The question: at which thickness of a film with (111) faces does the electron affinity of Cs2GeCl6 (Fm-3m) reach 4.239 eV, within 0.010 eV? Calculations with PBE in VASP 6.6.1 answer it. The crystal structures were relaxed beforehand with LDA. Only the settings 5.7, 11.4, 17.1 and 22.8 Å are open to us.

The search starts at 11.4 Å, which gives 4.170 eV. Too low so far. We cannot yet tell which way to move. The second run, at 22.8 Å, yields 4.277 eV. The results at 11.4 Å and 22.8 Å bracket the target. We try 17.1 Å, which lies between them. The result is 4.241 eV. This falls within the tolerance. No further runs are needed.